# On the strain along [1-100] under uniaxial stress required for a given volume per atom of ZrHfS4 (P-3m1)

The question considered here is which strain along [1-100] under uniaxial stress gives ZrHfS4 (P-3m1) a volume per atom of 21.528 Å³, to within 0.020 Å³. It is answered with PBE+D3(BJ) calculations carried out in VASP 6.6.1. The set of settings at which calculations were possible is limited to -2.4, -1.6, -0.8 and 0 %.

At 0 %, the initial run yields 21.649 Å³. The value obtained so far is too high. Since stretching a crystal usually gives it more volume, the next run uses −0.8 %, which gives 21.536 Å³. The result is therefore within the tolerance, and the search concludes.